# Search over biaxial strain in the (10-10) plane for a target volume per atom of CdS (P6_3mc)

The volume per atom of CdS (P6_3mc) was to be brought to 25.029 Å³, within 0.020 Å³, by choice of the biaxial strain in the (10-10) plane. The runs used PBEsol in SIESTA. The set of settings was fixed in advance at 0, +0.5, +1 and +1.5 %, so runs could be made at these values only.

A first run at 0 % gave 24.906 Å³.

The next setting, +0.5 %, was chosen on the side indicated by the fact that stretching a crystal usually gives it more volume, as the value so far was too low. It gave 25.016 Å³.

This was within the tolerance, and the search ended after two runs.